The aim here is to find the share of Rh replaced by In at which CuRhO2 (R-3m) has a Debye temperature of 353.13 K, within 2.00 K. The Debye temperature was calculated with PBEsol in VASP. Runs could be performed only at 0, 33.3, 66.7 and 100 %.

We started at 100 %, which gives 336.63 K.
Because the first run was made at an extreme setting and its value came out too low, the search can move in one direction only. With 33.3 %, the result is 352.90 K.
The result falls within the tolerance, which completes the search after two runs.